## Finding a target formation energy among crystals of three elements

Using SevenNet-0 in SevenNet 0.13.0, we calculate the formation energy of 13 crystals of three elements one by one until a value of -0.51 eV/atom, within 0.09 eV/atom, is found. As a guide, the following table lists the known mean atomic mass of each candidate.

```
candidate         mean atomic mass (u)
TaW3Mo3 (Cm)                       146
Hg4TeSe3 (P3m1)                    146
MgPbSe2 (R-3m)                      97
Ti2CuRu (P4/mmm)                    65
MgZn5O6 (R3)                        37
FeNi6Pt (P4/mmm)                    75
KSbO2 (R-3m)                        48
ScHfGa4 (Pmma)                      84
TiSiO4 (I4_1md)                     23
TiTaW2 (P4mm)                      149
Ru3PbO8 (Cmmm)                      53
Sr5Sb3O12 (P-1)                     50
Ca2Ir3O8 (R-3m)                     60
```

To guide the choice, we rely on earlier results for crystals of three elements: in these, a higher mean atomic mass is mostly found together with a higher formation energy.

For FeNi6Pt, the first candidate, the calculation yields 0.00 eV/atom. Too high. Following the rule of thumb, we move to a lower mean atomic mass and calculate Sr5Sb3O12 (50 u), which gives -2.27 eV/atom. A straight line through the last two results puts the target at a mean atomic mass of about 69 u. Of the candidates left, Ti2CuRu comes nearest, at 65 u, and it gives -0.43 eV/atom. This crystal therefore meets the target of -0.51 eV/atom within the tolerance, and the search ends after three runs.